# Searching over pressure for a target change in volume per atom in LuAuSn (P6_3mc)

At which pressure does the change in volume per atom of LuAuSn (P6_3mc) come to -5.50 %, within 0.20 %? I answered this with WC calculations in SIESTA 5.4.2. Runs can be done at 1.5, 3, 4.5 and 6 GPa and at no other setting.

I began with a run at 1.5 GPa and got -1.56 %. Starting from the extreme setting gave a result above the target, so there was only one direction left to go. I moved to 4.5 GPa, and the result was -4.27 %. Following a straight line through the last two runs leads to about 5.9 GPa. The nearest available setting, 6 GPa, gave -5.49 %. Since this lies within the tolerance, no further runs were needed. The search took three runs in total.